Among 11 crystals that contain tellurium, a crystal with an effective hole mass of 0.17 mₑ (tolerance 0.02 mₑ) was sought. Each candidate was calculated in turn with PBEsol in the unnamed plane-wave code. From earlier calculations, the band gap was available for every candidate:

```
candidate	structure	band gap (eV)
Zn2CdTe2Se	Cm	0.70
Zn4TeSe3	R3m	0.46
LaBiTeO2	I4mm	0.85
Mg2GaAgTe4	I-42m	1.18
Mg2BeCd2Te5	R3m	1.42
ZnCdTe2	P-4m2	0.83
Al2CdTe4	P-42m	1.45
Mg5TeSe4	I-4m2	1.82
MgZnCd2Te2Se2	P1	1.04
Pb2TeS	R-3m	0.41
ZnBe2CdTeSe3	Cm	1.62
```

Among crystals that contain tellurium, earlier data showed band gap and effective hole mass mostly rising together: a larger band gap usually meant a larger effective hole mass. Candidates were picked accordingly. Run one was done for ZnBe2CdTeSe3 and gave 0.28 mₑ. To bring the value down, a smaller band gap was needed. Mg2BeCd2Te5, at 1.42 eV, was calculated and returned 0.28 mₑ. Since the value exceeded the target, Mg2GaAgTe4 was chosen for its smaller band gap of 1.18 eV. The result was 0.29 mₑ. The result for Mg2GaAgTe4 moved away from the target, contrary to the rule of thumb, so the band gap was not all that counted. The search continued. With the result too high, the search moved to a smaller band gap: ZnCdTe2 (0.83 eV), which gave 0.16 mₑ. The result met the target of 0.17 mₑ within the tolerance, so this was the crystal being sought.